The goal is a mean nearest-neighbour distance of 1.923 Å for Si6GeC5 (Cm), within 0.001 Å, by adjusting the strain along [001] under uniaxial stress. The runs below were done with PBEsol in VASP. Only the following settings can be run: -1.6, -0.8, 0, +0.8 and +1.6 %.

Starting at 0 %, the calculation gives 1.925 Å. So far the result is too high, and because stretching a crystal usually moves its atoms apart, the search moves to -1.6 %. That run gives 1.919 Å. A linear estimate based on the last two runs suggests -0.53 %. The closest setting is -0.8 %, and the calculation there gives 1.922 Å. That is within tolerance of the target, so the search stops here.

Here are all the runs described above, in the order they were made:

```
strain (%)	mean nearest-neighbour distance (Å)
0	1.925
-1.6	1.919
-0.8	1.922
```